# Search over the share of Na replaced by Li for a desired lattice parameter c of NaRhO2 (R-3m)

For NaRhO2 (R-3m), the aim is a lattice parameter c of 14.8650 Å within 0.0700 Å. The share of Na replaced by Li is varied, and each setting is calculated with PBEsol in VASP. The available settings for this search are 0, 33.3, 66.7 and 100 %, so the answer has to be taken from these alone.

Starting at 100 %, we obtain 13.8955 Å. The starting setting was at one end of the range, and the value it produced is too low. This leaves only settings on one side to try. We therefore continue with 33.3 %, which yields 14.8505 Å. This is within the tolerance, and the search ends with two runs in total.